**Search over strain along a shortest lattice vector under uniaxial stress for the band gap of In2SeS (single layer)**

The question is which strain along a shortest lattice vector under uniaxial stress brings the band gap of In2SeS (single layer) to 1.543 eV, within 0.020 eV. It is answered with PBE+D3 in PySCF. Structure relaxation was done with PBE prior to the calculations listed here. The data set covers 0, +1.2, +2.4 and +4.8 % and no other settings.

Run 1 is at +2.4 %. The result is 1.379 eV.

This is too low. One run does not show which way to go, so a second run is made at +4.8 %. It gives 1.216 eV.

By a straight line through the last two points, the target lies at about 0.0 %. Nearest setting: 0 %. Result: 1.543 eV.

This matches the target of 1.543 eV within the tolerance. The search stops after three runs.